Ge3SnSe4 (C2/m): the biaxial strain in the (001) plane that gives a wanted density

Question: which biaxial strain in the (001) plane gives Ge3SnSe4 (C2/m) a density of 5.791 g/cm³, to within 0.008 g/cm³? Runs with VASP at the r2SCAN level settle it. The calculations are limited to -1, -0.5, 0, +0.5 and +1 %.

The run at -1 % comes first and gives 5.838 g/cm³. -0.5 % is run next, because the value is too high and stretching a crystal usually lowers its density. It gives 5.796 g/cm³. This lies close enough to the target of 5.791 g/cm³, and the search is complete after two runs.